The effective electron mass as a selection criterion for crystals of three elements

Target: an effective electron mass of 0.478 mₑ, within 0.020 mₑ, among 13 crystals of three elements. Method: r2SCAN in GPAW 26.7.0, one candidate per run.

The table below summarises the band gap for each candidate, taken from earlier calculations.

| candidate | structure | band gap (eV) |
|---|---|---|
| BaIF | P4/nmm | 4.55 |
| HfSnO4 | P-4m2 | 2.64 |
| Si3GeO8 | P3m1 | 5.53 |
| Si2SnN4 | Imma | 2.34 |
| AlBiO3 | R3m | 3.25 |
| B3AsP2 | P3m1 | 1.26 |
| Ge2Bi2S5 | Cm | 0.72 |
| HfSi3O8 | P3m1 | 5.08 |
| NaCdSb | P4/nmm | 0.47 |
| LaNbS4 | C2/c | 0.81 |
| HfSiO4 | P-6m2 | 5.36 |
| Cs3AuS | P6_3/mmc | 2.03 |
| In2CdSe4 | I-4 | 1.44 |

The choice of candidates is guided by a trend seen in earlier results for crystals of three elements: where the band gap is larger, the effective electron mass is mostly larger as well.

Starting with Si3GeO8, the calculated effective electron mass is 0.590 mₑ.

The value is too high. We move to a smaller band gap and take BaIF (4.55 eV), which gives 0.468 mₑ.

This value satisfies the tolerance, and the search among the crystals stops with this one.